Here we look for a strain along [1-100] under uniaxial stress that brings the uniaxial stress of ReWSe2S2 (P-6m2) to -1.851 GPa. The tolerance is 0.400 GPa. The runs use PBE+D3(BJ) in GPAW 26.7.0. Pick from -2, -1, +1 and +2 %. Those are the only settings we can run.

The first try is at +2 %, and it gives 3.313 GPa. The last value was too high. Since more stretching needs more tensile stress, the right move is toward +1 %. The result there is 1.732 GPa.

A straight line through the last two runs reaches the target at about -1.3 %. The nearest available setting is -1 %. It gives -1.892 GPa. That is within the tolerance, so the search stops here.

The table below lists all of these runs, in the order they were made.

```
strain (%),uniaxial stress (GPa)
2,3.313
1,1.732
-1,-1.892
```